To identify which of 12 crystals that contain silicon has a minimum direct gap of 3.62 eV, within 0.10 eV, candidates are calculated singly with PBE in GPAW 26.7.0. All structures were relaxed with PBEsol before these calculations.

The mean atomic mass of each candidate is already known and is listed below.

```
candidate,structure,mean atomic mass (u)
Zr2SiGeO8,Cmmm,34.26
Mg4SiGeO8,P3m1,23.28
SiGeSn2N4,Pmc2_1,49.27
Si2Ge,C2/m,42.93
TiSi3O8,P-4,21.68
MgZnSi2O6,Cm,24.18
MgSiN2,R-3m,20.10
SiGePb2O8,Pm,53.59
ZrHfSi2O8,P-4m2,37.82
HfSi2N4,R3m,41.53
Hf2SiGeO8,Cmm2,48.81
Zn3CdSiSnO8,R3m,41.67
```

The choice of candidates follows a trend seen in earlier results for crystals that contain silicon, where a higher mean atomic mass mostly goes with a smaller minimum direct gap. The calculation for Mg4SiGeO8, chosen first, gives a minimum direct gap of 4.05 eV. The value lies above the target, so MgZnSi2O6, whose mean atomic mass is higher at 24.18 u, is calculated next. It gives 3.57 eV. This crystal therefore meets the criterion, and the search stops after two runs.